Which of 9 crystals of space group I-42d that contain sulfur has a longitudinal speed of sound of 3.4 km/s, within 0.1 km/s? The longitudinal speed of sound is calculated with PET-MAD-S 1.6 in UPET 0.3.1, one candidate at a time.

The candidates and their known mean atomic masses are listed here.

```
candidate  mean atomic mass (u)
TlAgS2                     94.1
NaGaS2                     39.2
InAgS2                     71.7
NaInS2                     50.5
YCuS2                      54.1
LiGaS2                     35.2
GaCuS2                     49.3
ScAgS2                     54.2
AgGaS2                     60.4
```

Previous results for crystals of space group I-42d that contain sulfur relate the two properties. Those with a higher mean atomic mass mostly have a lower longitudinal speed of sound, and this directs the choice.

Starting with GaCuS2, the result is 5.3 km/s.

This is too high, so a crystal with a higher mean atomic mass is next: TlAgS2, with 94.1 u. It gives 3.4 km/s.

The result matches the target of 3.4 km/s within the tolerance. This crystal is the one looked for.